## Determination of the biaxial strain in the (100) plane at which TiSi2GeO8 (Immm) attains a target mean nearest-neighbour distance

The biaxial strain in the (100) plane at which the mean nearest-neighbour distance of TiSi2GeO8 (Immm) reaches 1.8109 Å, within 0.0010 Å, was sought by calculations at the MACE-MPA-0 level with MACE. Calculations can be performed only at the following settings: -2, -1, 0, +1 and +2 %.

A first calculation was made at 0 %, yielding 1.8276 Å.

A value that is too high has been obtained up to this point. Since stretching a crystal usually moves its atoms apart, the setting -1 % is selected next, and the result is 1.8198 Å.

A linear estimate from the two most recent runs gives about -2.1 %. Since -2 % is the nearest available setting, it was used. The result was 1.8104 Å.

This lies within the tolerance, and the search is ended.